Our goal was a volume per atom of 11.288 Å³, within 0.010 Å³, for MgTi4O8 (R-3m). The question was which biaxial strain in the (0001) plane gave this, and we found out by calculation with PBEsol in Quantum ESPRESSO. We restricted ourselves to 0, +0.5, +1 and +1.5 %, because no calculations could be carried out at any other setting.

At +1 %, the first calculation gave 11.224 Å³.
We were too low at this stage. Since stretching a crystal usually gives it more volume, we moved to +1.5 %, on the side that should correct this. That run gave 11.294 Å³.
That result fell within the tolerance of the target, and we ended the search after two runs.